# Selection among crystals that contain aluminium of a crystal with a prescribed formation energy

A formation energy of −1.17 eV/atom, within 0.03 eV/atom, is to be found among 10 crystals that contain aluminium. Calculations with optB88-vdW in CP2K 2026.2 are carried out for one candidate at a time.

For each candidate, the volume per atom has already been calculated. The values are given below.

```
candidate          volume per atom (Å³)
AlB5N6 (Amm2)                      9.96
ZrNb3Al2C2 (P3m1)                 15.30
Al3Ga2InN6 (P3m1)                 11.92
AlGaIn2As4 (Pm)                   26.78
Al5CuSe8 (F-43m)                  21.64
Al6GaSbAs6 (R3m)                  24.56
AlCuAgPt (Pmmm)                   15.02
Al2Ge2Te5 (P-3m1)                 28.61
GaAlAs2 (I-42d)                   23.83
Al3AsSeS2 (Cm)                    21.67
```

Among crystals that contain aluminium, earlier results indicate that the formation energy is mostly higher where the volume per atom is larger. The candidates are selected with this in mind.

The search begins with GaAlAs2, and its formation energy is found to be −0.48 eV/atom. This result is too high, so a crystal with a smaller volume per atom is taken next: AlB5N6, with a volume per atom of 9.96 Å³. It gives −1.19 eV/atom. With this, the crystal that was sought has been found.